### Biaxial strain in the (001) plane required for a given volume per atom of ZrTiSe4 (P2/m)

This section determines the biaxial strain in the (001) plane required for ZrTiSe4 (P2/m) to reach a volume per atom of 23.157 Å³ within 0.060 Å³. All runs were performed in GPAW 26.7.0 at the r2SCAN+D3(BJ) level. Runs can be carried out at -3, -2, -1 and 0 % and at no other settings.

An initial calculation at 0 % resulted in 23.544 Å³. It is known that stretching a crystal usually gives it more volume. Because the current value is too high, −2 % was chosen next, and it yielded 22.766 Å³. A straight line through the last two runs reaches the target at about −1.0 %. The nearest available setting, −1 %, gave 23.154 Å³. The target of 23.157 Å³ is thereby met within the tolerance, and the search was stopped.